# Selecting films that contain iridium by their density of states near the Fermi level: a worked example

This search goes through 12 films that contain iridium to find one with a density of states near the Fermi level of 0.88 states/eV per atom, within 0.03 states/eV per atom. Candidates are calculated one by one with PBEsol, using the unnamed code. Before choosing, we collect what is already known. Earlier calculations provide the mean nearest-neighbour distance for each candidate:

| candidate | crystal structure | film | mean nearest-neighbour distance (Å) |
|---|---|---|---|
| Mn2CoIrGe2(11-20) | P-6m2 | 6.2 Å | 2.46 |
| IrMo(10-10) | R-3m | 4.7 Å | 2.52 |
| Ti2Pt3Ir3(111) | – | 9 Å, Ir at the surface | 2.62 |
| VIr3(100) | I4/mmm | 7.6 Å | 2.53 |
| RhIr3(010) | C2/m | 8.1 Å | 2.59 |
| Ba3IrO6(010) | C2/m | 12.0 Å | 2.13 |
| Ba3IrSeO5(010) | – | 12 Å, Se at the surface | 2.18 |
| TiAlCoIr(110) | – | 8 Å, Ti at the surface | 2.49 |
| Ga3Ir(100) | P4_2/mnm | 16.2 Å | 2.44 |
| IrO2(110) | rutile | 12.6 Å | 1.95 |
| Ni3IrSi4(001) | – | 9 Å, Ir at the surface | 2.33 |
| Co2Ir7Ru5Si14(110) | – | 15 Å, Co at the surface | 2.44 |

To decide which candidate to try, we use what is known about films that contain iridium. Earlier results show that those with a larger mean nearest-neighbour distance mostly have a higher density of states near the Fermi level. First, Ba3IrSeO5(010) is calculated. The result is a density of states near the Fermi level of 0.38 states/eV per atom. Too low. Following the rule of thumb, we pick IrMo(10-10), with a larger mean nearest-neighbour distance of 2.52 Å. The result is 0.89 states/eV per atom. This matches the target of 0.88 states/eV per atom within the tolerance, so this crystal is the one we are looking for.